# Screening crystals that contain platinum by effective electron mass

The search covers 11 crystals that contain platinum. The goal is an effective electron mass of 0.63 mₑ within 0.10 mₑ, calculated for each candidate in turn with PBEsol in GPAW.

Earlier calculations give the band gap for every candidate. We collect these values in the following table.

```
candidate,structure,band gap (eV)
Rb4ZrPtBr12,P-3m1,1.4
ZnPtF6,R-3,2.1
LuY3Pt4Sb4,P-43m,0.3
Cs4PdPtC4,P-3m1,1.4
PdPt3Se4S4,P-1,0.6
Rb4TiPtF12,P-3m1,2.7
Rb4PdPtC4,P-3m1,1.3
Na4PdPtC4,P-3m1,0.5
CsPt2Te3,R-3m,0.6
TiPtGe,half-Heusler,0.9
K2PtS2,Immm,1.1
```

Among crystals that contain platinum, those with a larger band gap mostly have a larger effective electron mass in earlier results, and this guides our choice.

First you compute PdPt3Se4S4 and get 0.50 mₑ.

The result lies below the target. You move to a larger band gap and pick TiPtGe (0.9 eV), which yields 0.54 mₑ.

That matches the target of 0.63 mₑ, and the search ends after two runs.